## Tuning the Debye temperature of ZrP (rock salt) through the share of P replaced by N

The aim of this part of the work was to locate the share of P replaced by N for which the Debye temperature of ZrP (rock salt) equals 545.3 K within a tolerance of 9.0 K. The calculations were carried out with PBEsol in VASP 6.6.1. Since runs are possible only at 25, 50, 75 and 100 %, the answer is restricted to these values.

At 25 %, the initial run gives 492.3 K. The opening run used an extreme setting and fell short of the target. This left settings on only one side to test, so 50 % was tried next and yielded 548.1 K. This value lies within the tolerance, so the search was complete after two runs.